Searching crystals that contain indium for a wanted elastic constant C12

Which of these 15 crystals that contain indium has an elastic constant C12 of 56.3 GPa, within 4.0 GPa? I answered this with PBEsol calculations in VASP 6.6.1, one candidate after another.

For reference, here is the volume per atom of every candidate from earlier calculations.

```
candidate,structure,volume per atom (Å³)
In2Ir,I4/mcm,19.7
ScGa2InO6,R3,10.8
CaIn2Te4,I-4,34.7
ScGa2InN4,P-42m,13.0
Al2InP3,I-4m2,22.0
InAlSb2,I-42d,31.8
Ga3InP4,I-42m,21.3
In2AgAsSe2,I-4m2,27.7
Al2GaIn2Sb5,R3m,31.3
GaIn3Sb2P2,R3m,28.3
YInCu2,Heusler,17.5
In4AsPN2,P-42m,20.6
In4SbAsP2,P-42m,28.3
Y3Al2InN6,P31m,14.8
InCuPb2,P4/mmm,24.0
```

Among crystals that contain indium, a larger volume per atom has mostly gone with a lower elastic constant C12 in earlier results, so I let that guide which candidate to try. For In2AgAsSe2, the first candidate, I get 32.3 GPa. To bring the value up I go to a smaller volume per atom: Al2InP3 at 22.0 Å³ gives 36.3 GPa. That is too low, so I take a crystal with a smaller volume per atom: In2Ir, with 19.7 Å³. It gives 115.1 GPa. The last two results define a straight line that reaches the target at a volume per atom of about 21.4 Å³. Of the candidates not yet calculated, Ga3InP4 (21.3 Å³) is closest, and its result is 57.9 GPa. So this is the one, found after four runs.